**Biaxial strain in the (0001) plane and the in-plane stress of InCuI4 (P-3m1)**

We seek the biaxial strain in the (0001) plane for which the calculated in-plane stress of InCuI4 (P-3m1) equals 0.95 GPa within 0.10 GPa. All runs use PBE+D3(BJ) in VASP. Calculations are available only at the following settings: -2.4, -1.2, +1.2 and +2.4 %.

The first run, at -1.2 %, gives -0.59 GPa. Result so far: too low. Physical basis for the next step: more stretching needs more tensile stress. Next setting: +1.2 %, giving 0.56 GPa. A straight line through the last two runs reaches the target at about +2.0 %. The nearest available setting is +2.4 %, which gives 1.01 GPa. This is within the tolerance, so the search ends.

The table below lists all runs described above, in the order in which they were made.

| strain (%) | in-plane stress (GPa) |
|---|---|
| -1.2 | -0.59 |
| 1.2 | 0.56 |
| 2.4 | 1.01 |